## A prescribed volume per atom for BaAu5 (P6/mmm) and the strain along [1-100] under uniaxial stress required to reach it

The strain along [1-100] under uniaxial stress at which the volume per atom of BaAu5 (P6/mmm) attains 21.627 Å³, to within 0.020 Å³, is to be determined. For this purpose, calculations are carried out with PET-OMAD-S using UPET 0.3.1. The settings open to calculation are restricted to 0, +1.5, +3 and +4.5 %.

The first run, at 0 %, gives 21.392 Å³. The value obtained so far is too low. Since stretching a crystal usually gives it more volume, the next run is made at +1.5 %, which gives 21.502 Å³.

A straight line through the last two runs reaches the target at about +3.2 %. The nearest available setting is +3 %, which gives 21.617 Å³. This value lies within the tolerance of the target, so the search is concluded after three runs.